At what thickness of a film with (111) faces does the electron affinity of K2S (antifluorite) come to 1.309 eV, within 0.006 eV? This is answered by calculations with LDA, carried out in GPAW. Calculations exist at 4.2, 8.3, 12.5 and 16.6 Å. Settings in between were not run.

The search starts at 4.2 Å, where the result is 1.435 eV. The first run used a setting at one end of the available range, and its value came out too high. Only settings on one side of it remain, so the next run uses 12.5 Å. It gives 1.329 eV. Moving further in the same direction, the run at 16.6 Å gives 1.309 eV. The result is within the tolerance, so the search stops here.